On locating a prescribed effective electron mass among crystals that contain germanium

One of 13 crystals that contain germanium with an effective electron mass of 0.500 mₑ, within a tolerance of 0.010 mₑ, is sought. The candidates are calculated in turn with PBEsol, using VASP.

For each candidate, the band gap has already been calculated. The values are given below.

| candidate | structure | band gap (eV) |
|---|---|---|
| Mg3SiGe2N6 | P31c | 0.53 |
| HfGeSn2O8 | Immm | 1.43 |
| SiGe | zinc blende | 0.46 |
| Si2GeSnO8 | P2 | 2.84 |
| Hg2Ge2N3Cl3 | R3 | 0.30 |
| Cs2GeF6 | Fm-3m | 6.29 |
| Zr2GeSnO8 | Amm2 | 1.60 |
| HfGeO4 | I4_1/amd | 4.19 |
| CaLiGeHO4 | P2_1 | 3.90 |
| SiGeO4 | P2 | 4.26 |
| Mg2Ge3Sn3O8 | Pm | 0.82 |
| ZrGePb2N4 | Cm | 1.72 |
| Si5GeN8 | F-43m | 3.41 |

The choice is guided by a trend seen in earlier results for crystals that contain germanium: among them, a larger band gap mostly goes with a larger effective electron mass.

The first candidate is Cs2GeF6, for which an effective electron mass of 0.636 mₑ is obtained.

To lower the result, a crystal with a smaller band gap is required, and HfGeO4, with 4.19 eV, is selected. It gives 0.447 mₑ.

A linear estimate from the last two results puts the target at a band gap of about 4.78 eV. The closest remaining candidate is SiGeO4 (4.26 eV), for which 0.498 mₑ is obtained.

This crystal meets the target of 0.500 mₑ within the tolerance and is thus the one that was sought. The search required three runs.